GPAW 26.7.0 calculations with PBE guide the search. The target is a volume per atom of 25.18 Å³ for Ge7Sn (Cm), within 0.04 Å³. We vary the pressure. We can run the calculation only at 0, 0.5, 1 and 2 GPa.

Run one uses 0 GPa and yields 25.41 Å³. Our current result is too high. Because pressure lowers the volume per atom, we choose 1 GPa next. That run gives 24.97 Å³.

The linear estimate from the last two runs is about 0.52 GPa. The nearest setting we can use is 0.5 GPa. The result is 25.18 Å³. That is close enough to 25.18 Å³, and we stop here after three runs.